We are looking among 8 films that contain arsenic for one with an electron affinity of 4.03 eV, give or take 0.05 eV. Each candidate is calculated separately with PBE+D3(BJ) in CP2K 2026.2. Structure relaxation was done first, with PBEsol, and the values here build on those structures.

We already have the band gap for all candidates from earlier calculations. Here they are.

```
candidate           crystal structure    film  band gap (eV)
LaZnAgAs2(11-20)                 P3m1   4.3 Å          0.968
Ga4InSbAs4(11-20)                 R3m   8.3 Å          0.913
Ga3In2As4P(100)                 I-4m2   6.1 Å          0.222
BAs(110)                  zinc blende  11.8 Å          0.191
CuAsS(010)                       Pnma   5.6 Å          0.897
AlGa2As3(010)                    Imm2  18.1 Å          0.861
Cd2AsCl(11-20)                    R3m   4.4 Å          1.970
Al2Ga2SbAs3(11-20)                R3m  10.2 Å          0.522
```

The choice follows a trend seen for films that contain arsenic. Earlier results show that a larger band gap mostly comes with a smaller electron affinity.

For Ga3In2As4P(100), the first candidate, the electron affinity is 4.70 eV. Too high, which points to a larger band gap. AlGa2As3(010), at 0.861 eV, gives 4.17 eV. Fit a straight line to the last two results and the target falls at a band gap of roughly 1.030 eV. We take LaZnAgAs2(11-20), with 0.968 eV, and get 2.88 eV. From the last two results, a straight line gives a band gap of about 0.873 eV. Closest among the rest is CuAsS(010) at 0.897 eV, which gives 4.04 eV. So this crystal is the one we were looking for.